### Looking among crystals that contain tantalum for one with a given density of states near the Fermi level

Which of these 11 crystals that contain tantalum has a density of states near the Fermi level of 0.844 states/eV per atom, give or take 0.030 states/eV per atom? One candidate at a time, PBE calculations in FLEUR answer that. For the structures themselves, a prior relaxation with r2SCAN was used. Already known for every crystal is the mean atomic mass, given in the table below.

```json
[
  {"candidate": "Ta3NbRu4", "structure": "Pmmm", "mean atomic mass (u)": 130.0},
  {"candidate": "TaVCN", "structure": "Pmm2", "mean atomic mass (u)": 64.5},
  {"candidate": "Ta2Al5Ru", "structure": "P4/mmm", "mean atomic mass (u)": 74.7},
  {"candidate": "HfTaZnPt", "structure": "P4mm", "mean atomic mass (u)": 155.0},
  {"candidate": "Ta5Nb", "structure": "P2/m", "mean atomic mass (u)": 166.3},
  {"candidate": "HfTaSi2", "structure": "R-3m", "mean atomic mass (u)": 103.9},
  {"candidate": "TiTaC2", "structure": "P-6m2", "mean atomic mass (u)": 63.2},
  {"candidate": "HfTaWC", "structure": "P-6m2", "mean atomic mass (u)": 138.8},
  {"candidate": "TaAl", "structure": "Cmmm", "mean atomic mass (u)": 104.0},
  {"candidate": "ZrTaSi2", "structure": "Pmmm", "mean atomic mass (u)": 82.1},
  {"candidate": "TiTaMo2", "structure": "Heusler", "mean atomic mass (u)": 105.2}
]
```

Among crystals that contain tantalum, a higher mean atomic mass mostly goes with a higher density of states near the Fermi level, at least in earlier results. That is a useful guide here. A first run on TaAl yields 0.366 states/eV per atom. With the last result too low, Ta5Nb follows (mean atomic mass 166.3 u, which is higher), and it gives 1.331 states/eV per atom. From a linear estimate, the target should be near a mean atomic mass of 134.9 u. Among the remaining crystals, HfTaWC (138.8 u) is closest and gives 0.868 states/eV per atom. With that, the search is over, since this crystal meets the target within tolerance.